### Searching over pressure for a target mean nearest-neighbour distance in Ti (P6/mmm)

For Ti (P6/mmm) I wanted the pressure at which the mean nearest-neighbour distance reaches 2.67 Å, within 0.01 Å. I searched for it with PET-OMat-S calculations in UPET 0.3.1. The settings are limited to 0, 4, 8 and 12 GPa, so any run has to use one of them.

I began with a run at 0 GPa and got 2.71 Å. The current value is too high. Pressure usually brings the atoms closer together, so I chose 4 GPa as the next setting. It gave 2.67 Å. Since this lies within the tolerance, no further runs were needed. The search took two runs in total.